We look for the pressure at which AlGaBN3 (P3m1) has a mean nearest-neighbour distance of 1.7314 Å, within 0.0007 Å. The runs use PBE in VASP. Calculations exist for 0, 1.5, 3, 4.5 and 6 GPa and for no other settings.

At 0 GPa, the first run gives 1.7422 Å. Because pressure usually brings the atoms closer together, a result that is too high calls for a move toward 1.5 GPa. That run gives 1.7386 Å. A straight line through the last two points gives about 4.5 GPa. The nearest available setting is 4.5 GPa. It yields 1.7318 Å. This lies within the tolerance of the target. The search took three runs.